The question is which strain along [001] under uniaxial stress gives ZrO2 (Pca2_1) a band gap of 3.97 eV, within 0.01 eV. Runs at several settings with PBE in CP2K answer it. All geometries had been relaxed with PBEsol prior to the calculations reported here. For reference, the available settings are -1.2, 0, +1.2 and +2.4 %, and no others.

Starting at 0 %, the calculation gives 3.93 eV.

With the value too low and only one point so far, we add a run at -1.2 %, which gives 3.97 eV.

That is close enough to the target of 3.97 eV, and the search stops here.